The aim is to find the pressure at which Hf2Nb2VC5 (R3m) has a density of 9.782 g/cm³, to within 0.010 g/cm³. The runs use PET-MAD-S 1.6 in UPET 0.3.1. Only the settings 0, 1.5, 3 and 4.5 GPa are available, so the search is limited to these values.

The first run, at 4.5 GPa, gives 9.809 g/cm³. Because pressure raises the density and the current value is too high, the next setting to try is 1.5 GPa. This yields 9.694 g/cm³. The target lies between the results at 1.5 GPa and 4.5 GPa, so we run at 3 GPa, which lies between them. It gives 9.752 g/cm³. Between the neighbouring settings 3 GPa and 4.5 GPa lies the target of 9.782 g/cm³, and neither result is within the tolerance. The nearest is 4.5 GPa, at 9.809 g/cm³. Linear interpolation between the two results places the target at roughly 3.8 GPa.